Strain normal to the plane of SrCl2 (fluorite) as a function of biaxial strain in the (110) plane

The question is at which biaxial strain in the (110) plane the strain normal to the plane of SrCl2 (fluorite) comes to −0.558 % to within 0.100 %. It is answered by calculations with PBE+D3(BJ) in CP2K. The protocol allows calculations at -1, -0.5, +0.5 and +1 % and at no intermediate or further settings.

Starting at −0.5 %, the calculation yields 0.506 %. The current result is too high. It is known that a crystal that is stretched in a plane usually gets thinner across it, so the search moves to +1 %, where the value is −1.008 %. A straight line through the last two runs reaches the target at about +0.55 %. The nearest available setting is +0.5 %, which gives −0.504 %. The result agrees with the target of −0.558 % to within the tolerance, so the search is complete after three runs.